## Screening crystals of space group I4/mmm that contain sulfur by their volume per atom

In this example we search among 8 crystals of space group I4/mmm that contain sulfur. The goal is a volume per atom of 28.82 Å³, within 0.60 Å³. We run WC calculations in SIESTA 5.4.2, one candidate after another.

We already know the mean atomic mass of each candidate. They are shown in the table below.

```
candidate  mean atomic mass (u)
ZnGe4S5                    51.6
SrS2                       50.6
Bi2SO2                     96.4
Sn4PbS5                    84.2
Nb2S5                      49.4
Ba2ZrS4                    70.6
V2S5                       37.5
Ta2S5                      74.6
```

For crystals of space group I4/mmm that contain sulfur, a higher mean atomic mass mostly goes with a smaller volume per atom. Earlier results show this. It helps us pick the next candidate.

Our first choice is Ba2ZrS4. For it we obtain 27.23 Å³. The value lies below the target. The next candidate should have a lower mean atomic mass. ZnGe4S5 has 51.6 u, and it gives 18.97 Å³. With ZnGe4S5, we got further from the target. The rule of thumb did not work here. Other things besides the mean atomic mass matter. The search goes on. Since the result is too low, the next choice is V2S5, with a lower mean atomic mass of 37.5 u. The calculation gives 28.54 Å³. That is a match. The crystal meets the target of 28.82 Å³, and the search ends after three runs.